This section determines the strain along [1-100] under uniaxial stress at which the mean nearest-neighbour distance of CrN (P6_3/mmc) reaches 2.0086 Å, within 0.0009 Å. The answer is obtained from MACE-MPA-0 calculations in MACE. The available runs are restricted to the settings -3, -2, -1 and 0 %.

The first run, at 0 %, gives 2.0200 Å. As the current value is too high and stretching a crystal usually moves its atoms apart, the search moves to −1 %. The result there is 2.0148 Å. A linear estimate from the last two runs places the target near −2.2 %. The closest setting available, −2 %, yields 2.0087 Å. This meets the target within the tolerance, and the search is concluded.